This workflow looks for the biaxial strain in the (11-20) plane that brings the maximum zone-centre phonon frequency without LO shift of MoSe2 (P6_3/mmc) to 372.9 cm⁻¹, with a tolerance of 0.4 cm⁻¹. The calculations use HSE06+D3 in VASP. Runs are available only at the following settings: -3, -1.5, 0, +1.5 and +3 %.

At -3 %, the first calculation gives 377.4 cm⁻¹. Because the first run was made at an extreme setting and came out too high, every remaining choice lies on one side of it. The workflow therefore moves to -1.5 %, and this run returns 375.1 cm⁻¹. A linear estimate from the last two results places the target near -0.1 %. The next run is therefore at 0 %, the closest setting available, and it gives 373.0 cm⁻¹. That is close enough to the target of 372.9 cm⁻¹, and the search stops after three runs.